The mean nearest-neighbour distance across crystals of space group I-4m2 and the search for a match

Using PBEsol in VASP, we went through 13 crystals of space group I-4m2 one candidate at a time, looking for one with a mean nearest-neighbour distance of 2.4560 Å, within 0.0300 Å.

We start from the mean atomic mass, known in advance for all candidates:

```json
[
  {"candidate": "MgGaCd", "mean atomic mass (u)": 68.81},
  {"candidate": "Ga3As2N", "mean atomic mass (u)": 62.17},
  {"candidate": "SiGe9", "mean atomic mass (u)": 68.18},
  {"candidate": "TaFeO4", "mean atomic mass (u)": 50.13},
  {"candidate": "NbFeO4", "mean atomic mass (u)": 35.46},
  {"candidate": "Hg5TeS4", "mean atomic mass (u)": 125.88},
  {"candidate": "SrCaHgSn", "mean atomic mass (u)": 111.75},
  {"candidate": "MgScTe2I", "mean atomic mass (u)": 90.27},
  {"candidate": "CoNi2Pt3Si3", "mean atomic mass (u)": 93.98},
  {"candidate": "AlGa2SbP2", "mean atomic mass (u)": 58.36},
  {"candidate": "CdHgTeSe", "mean atomic mass (u)": 129.89},
  {"candidate": "GeBi2Te2S2", "mean atomic mass (u)": 115.70},
  {"candidate": "B8Sb4AsP3", "mean atomic mass (u)": 46.34}
]
```

Among crystals of space group I-4m2, a higher mean atomic mass has mostly gone together with a larger mean nearest-neighbour distance in earlier results. This trend guides which candidate we try next.

The first candidate is MgGaCd, with a mean nearest-neighbour distance of 2.8175 Å. The value lies above the target, so we move to B8Sb4AsP3, whose lower mean atomic mass of 46.34 u should help. It gives 2.0658 Å. The last two results, joined by a straight line, suggest a mean atomic mass of about 58.00 u. Among the remaining crystals, AlGa2SbP2 with 58.36 u is closest. Its result is 2.4269 Å. This meets the target of 2.4560 Å within the tolerance, so the search ends with this crystal.